What pressure puts the volume per atom of SrTiO3 (cubic perovskite) at 11.40 Å³? Within 0.01 Å³ is good enough. We try settings one by one with LDA in Quantum ESPRESSO. Runs are possible at 0, 1.5, 3 and 4.5 GPa. That's the full list.

Let's begin at 3 GPa. We get 11.32 Å³. So far the value is too low. We know that pressure lowers the volume per atom. So the next setting is 0 GPa. It gives 11.48 Å³.

A linear estimate from the last two runs says about 1.5 GPa. Closest available is 1.5 GPa. It gives 11.40 Å³. This one is within the tolerance. So we are finished. It took three runs.